The question was which of these 10 crystals that contain tin has a bulk modulus of 58 GPa, give or take 6 GPa. I ran the candidates one by one with MACE-MPA-0 in MACE.

The table lists the mean nearest-neighbour distance of every candidate. These values come from earlier calculations.

| candidate | mean nearest-neighbour distance (Å) |
|---|---|
| Al4SiSnO10 (Amm2) | 1.8400 |
| Ir3SnO8 (Immm) | 2.0035 |
| Ge2SnC (R3m) | 2.1591 |
| HfSiSn2O8 (P-1) | 1.9089 |
| Si5SnPbC5 (Cm) | 1.9792 |
| Ba2TiSnO6 (Fm-3m) | 2.1872 |
| ZnCdSn2O6 (Cm) | 2.0494 |
| SiGe2Sn3 (P3m1) | 2.6180 |
| ZrSnPb2O6 (P4/mmm) | 2.2379 |
| LiInSn (half-Heusler) | 2.9312 |

Among crystals that contain tin, a larger mean nearest-neighbour distance mostly goes with a lower bulk modulus. That guides the choice here.

The first run was for ZrSnPb2O6. It gave a bulk modulus of 154 GPa. The value was too high, so the next candidate needed a larger mean nearest-neighbour distance. SiGe2Sn3 has 2.6180 Å. Its result was 59 GPa. That matches 58 GPa within the tolerance. This is the one. It took two runs.